This section describes a search for the pressure that brings the lattice parameter b of TaNbN2 (Pmm2) to 2.879 Å, with a tolerance of 0.002 Å. All runs use LDA in VASP. No setting other than 0, 5, 10 and 15 GPa can be used in a run.

The first run is made at 0 GPa and gives 2.918 Å. So far the result is too high. It is known that pressure usually shortens the lattice parameters. The search is therefore moved to 5 GPa, and 2.904 Å is obtained. The last two runs are joined by a straight line, which meets the target at roughly 13.9 GPa. A run at 15 GPa, the nearest available setting, yields 2.879 Å. This result is accepted as within the tolerance, and the search is concluded.